Calculations with PBEsol, run in GPAW 26.7.0, are used to find the biaxial strain in the (11-20) plane at which ScAuGe (P6_3mc) has a density of 9.44 g/cm³ to within 0.01 g/cm³. No settings other than 0, +1, +2 and +3 % are available for calculation.

The first run, at 0 %, gives 9.54 g/cm³. Because stretching a crystal usually lowers its density, a value that is too high points towards +2 %. That setting yields 9.34 g/cm³.

A straight line through the last two runs reaches the target at about +1.0 %. The nearest available setting is +1 %, which gives 9.44 g/cm³. This is within the tolerance, so the search ends.